At what biaxial strain in the (001) plane does Mg2GeO4 (I-42d) reach an in-plane stress of 3.635 GPa, to within 0.300 GPa? Calculations with PBEsol in Quantum ESPRESSO can settle this. Only the following settings are available for the runs: -3, -1.5, +1.5 and +3 %.

At -1.5 % the result is -1.704 GPa. At this point the result is too low. The physics helps here: more stretching needs more tensile stress. So +3 % is the sensible next step, and it returns 3.716 GPa. The result is within the tolerance around the target, which ends the search after two runs. Between the runs, 3.635 GPa itself would be hit at around +2.93 %.